At which strain along [001] under uniaxial stress does the minimum direct gap of YNbO4 (P2_1) reach 3.007 eV, within 0.007 eV? I answer this with PBEsol calculations in VASP. I can only run the calculations at 0, +0.75, +1.5 and +2.25 %, so the answer must be picked from these settings.

At +1.5 %, the first result is 2.988 eV. Since the result is too low and one run shows no direction, I add a run at 0 %. It gives 2.899 eV. That step moved away from the target, so I switch to the other side, at +2.25 %. It gives 3.022 eV. The search ends without a match. The target of 3.007 eV lies between the results for +1.5 % and +2.25 %, which are neighbours, yet both miss the tolerance. I report +2.25 % as the closest, with 3.022 eV. Interpolating linearly between the two gives about +1.92 %.